We want to find the biaxial strain in the (0001) plane at which SnBiPS6 (R3) attains a band gap of 0.596 eV, to within 0.010 eV. This is done with a series of calculations using LDA in SIESTA. Before these calculations, the crystal structures had been relaxed with a different method, namely r2SCAN+D3(BJ). The settings available for the runs are limited to -1.5, 0, +1.5 and +3 %.

We begin at 0 %, where the calculation yields 0.487 eV.

The result is too low, but a single run leaves the direction open. A second calculation at +1.5 % gives 0.396 eV.

A straight line through the last two runs reaches the target at about -1.8 %. The nearest available setting is -1.5 %, and there the result is 0.595 eV.

The result is close enough to the target value of 0.596 eV to fall within the tolerance, and the search is complete after three runs.

For reference, every run discussed so far is collected in the following table, in the order in which it was carried out.

| strain (%) | band gap (eV) |
|---|---|
| 0 | 0.487 |
| 1.5 | 0.396 |
| -1.5 | 0.595 |